The task is to find the share of Si replaced by Ge that brings the density of HfSiO4 (F-43m) to 3.40 g/cm³. A deviation of up to 0.01 g/cm³ is accepted. We use PBE in VASP 6.6.1. The available settings are 0, 25, 50, 75 and 100 %. No others can be used.

First, a run at 25 %. It gives 3.26 g/cm³.

This lies below the target. To learn which way to go, a second run follows at 75 %. It yields 3.36 g/cm³.

A straight line through the last two runs reaches the target at about 95 %. The nearest available setting is 100 %. It gives 3.40 g/cm³.

The search ends here. The setting 100 % gives 3.40 g/cm³, which meets the target.